Screening crystals that contain arsenic by elastic constant C13

Among 9 crystals that contain arsenic, which one reaches an elastic constant C13 of 35.9 GPa, within 2.0 GPa? Calculations with CHGNet 0.3.0 in the chgnet package go through them one at a time. Each candidate's volume per atom is available from earlier work, summarised here:

```
candidate  structure  volume per atom (Å³)
SrIn2As2    P6_3/mmc                30.012
Ga3As2N         P3m1                19.339
NbAs          I4_1md                17.866
AlAs        wurtzite                23.553
Al2BAs3         P3m1                19.847
Fe3AsO7          R3m                12.766
MgBe2As2       P-3m1                16.206
Ga3SbAs2        P3m1                25.712
GaInAs2         P3m1                26.639
```

Earlier results for crystals that contain arsenic show that those with a larger volume per atom mostly have a lower elastic constant C13, which helps guide the choice. The search opens with Fe3AsO7, and the result is 75.6 GPa. Above target. Next is Ga3As2N, chosen for its larger volume per atom (19.339 Å³), and it gives 51.3 GPa. By a straight line through the two latest points, the target corresponds to a volume per atom of about 23.505 Å³. We pick AlAs, at 23.553 Å³, and get 53.5 GPa. Contrary to the rule of thumb, AlAs moved the result away from the target. Other factors besides volume per atom are at work, so the search continues. We are above the target and therefore move to a larger volume per atom. For Ga3SbAs2, at 25.712 Å³, we find 36.0 GPa. That matches 35.9 GPa closely enough, so this crystal is the one.